## Al3Ga2Sb4P (R3m): choosing the biaxial strain in the (0001) plane to reach a target density

The question here is at which biaxial strain in the (0001) plane the density of Al3Ga2Sb4P (R3m) reaches 4.258 g/cm³, within 0.010 g/cm³. We answer it with PET-OMat-S calculations in UPET. The choice is limited to -1, 0, +1 and +2 %. Runs at other settings are not possible.

The first run, at -1 %, gives 4.431 g/cm³. The result so far is too high, and stretching a crystal usually lowers its density. On that basis the search continues with +1 %, which returns 4.298 g/cm³. A straight line through the last two runs reaches the target at about +1.6 %. The nearest available setting is +2 %, which gives 4.233 g/cm³. The search ends without a match. The target of 4.258 g/cm³ falls between the results for +1 % and +2 %, which are neighbours among the available settings, yet both miss it by more than the tolerance. Of the two, +2 % comes closest at 4.233 g/cm³. Interpolating linearly, the target would be reached at about +1.6 %.